Which of 11 films that contain calcium had an ionisation energy of 3.315 eV, within 0.200 eV? We calculated one candidate after another with PBEsol in VASP 6.6.1.

Earlier calculations had given the band gap for every candidate, as listed below.

| candidate | crystal structure | film | band gap (eV) |
|---|---|---|---|
| CaLi2GeO4(100) | I-42m | 5.1 Å | 3.47 |
| SrCaOsH6(110) | F-43m | 5.2 Å | 2.21 |
| CaAlInO4(11-20) | R3m | 8.5 Å | 1.95 |
| CaPbS2(11-20) | R-3m | 6.1 Å | 0.34 |
| SrCaO2(11-20) | P-6m2 | 8.5 Å | 1.07 |
| Ca4SiGe(101) | P4/mmm | 8.2 Å | 0.76 |
| SrCa3O4(11-20) | R-3m | 5.2 Å | 1.41 |
| CaPbF4(010) | P2_1/m | 5.6 Å | 4.60 |
| CaHgI2F2(11-20) | R-3m | 3.9 Å | 2.76 |
| CaS(001) | rock salt | 5.6 Å | 2.56 |
| Ca3MnO4(010) | C2/m | 8.3 Å | 0.20 |

The choice was guided by earlier results for films that contain calcium: a larger band gap mostly went with a higher ionisation energy.

1. The ionisation energy of Ca3MnO4(010), the first candidate, was 1.946 eV.
2. This was too low, so the next candidate had a larger band gap: SrCa3O4(11-20), at 1.41 eV. It gave 3.185 eV.

With this result the crystal was identified, and the search was complete.